The aim is to find the pressure at which the lattice parameter c of TiRuBi2O6 (C2/m) reaches 7.6602 Å, within 0.0100 Å. This is determined by calculations with r2SCAN in VASP 6.6.1. Runs can be performed at 0, 4, 8, 12 and 16 GPa, and at no other setting.

Starting at 0 GPa, the calculation returns 7.8127 Å. It is known that pressure usually shortens the lattice parameters. As the value was too high, the search moved to 4 GPa, and the result was 7.7555 Å. A straight line through the last two runs reaches the target at about 10.7 GPa. The nearest available setting is 12 GPa, which gives 7.6574 Å. The deviation from the target is within the tolerance. The search therefore ends.